Among 12 crystals of three elements, one with a density of 2.626 g/cm³, within 0.300 g/cm³, is sought. Candidates are calculated one at a time with r2SCAN in the unnamed plane-wave code.

For all candidates, the mean atomic mass is known in advance:

| candidate | structure | mean atomic mass (u) |
|---|---|---|
| NaTaO3 | cubic perovskite | 50.39 |
| ZnCN2 | I-42d | 26.35 |
| CaCu2Si2 | I4/mmm | 44.67 |
| NbAu3Se4 | P-43m | 124.96 |
| ZnHg3Se4 | Cm | 122.88 |
| W3MoN4 | P-6m2 | 87.94 |
| CuRh2Mo2 | I4mm | 92.25 |
| LaAlGe | P-6m2 | 79.51 |
| TaNbN2 | P4/mmm | 75.47 |
| DyPt2Si2 | P4/nmm | 121.77 |
| HfSnO3 | cubic perovskite | 69.04 |
| Na3ClF2 | Immm | 23.74 |

For crystals of three elements, earlier results show that a higher mean atomic mass mostly goes with a higher density, and this guides the choice.

The first candidate is LaAlGe, with a density of 5.578 g/cm³. Since the result lies above the target, the next candidate should have a lower mean atomic mass. The choice is NaTaO3 (50.39 u), giving 6.817 g/cm³. Against expectation from the mean atomic mass, the result for NaTaO3 lies further from the target. Further candidates follow. Since the result is too high, Na3ClF2 is taken next, with its lower mean atomic mass of 23.74 u. It gives 2.528 g/cm³. This crystal is therefore the one sought, found after three runs.